## Searching among crystals that contain hafnium for a crystal with a target band gap

The band gap is to be calculated with HSE06 in VASP 6.6.1, one crystal at a time, until one of 9 crystals that contain hafnium is found with a value of 1.44 eV, within 0.20 eV.

Before the search starts, the volume per atom of the candidates is already available from earlier calculations. The values are collected here.

```
candidate	volume per atom (Å³)
Sr2ZrHfO6 (I4/m)	13.7
HfCdO3 (R-3)	13.1
HfO2 (Pca2_1)	10.9
Hf3PbO8 (Immm)	12.7
HfS2 (Pca2_1)	19.5
HfCd2Cu4SnS8 (Amm2)	21.5
HfSe2 (Pca2_1)	22.6
Li2HfN2 (P-3m1)	9.8
HfTi3Se8 (P1)	20.7
```

The choice of candidates is guided by a trend seen in earlier results for crystals that contain hafnium: where the volume per atom is larger, the band gap is mostly smaller.

We start with Sr2ZrHfO6. Its band gap comes out as 5.42 eV.

The result lies above the target, which points to a larger volume per atom. The next candidate is HfSe2, with 22.6 Å³, and it gives 1.50 eV.

That is within the tolerance, so this is the crystal the search was meant to find.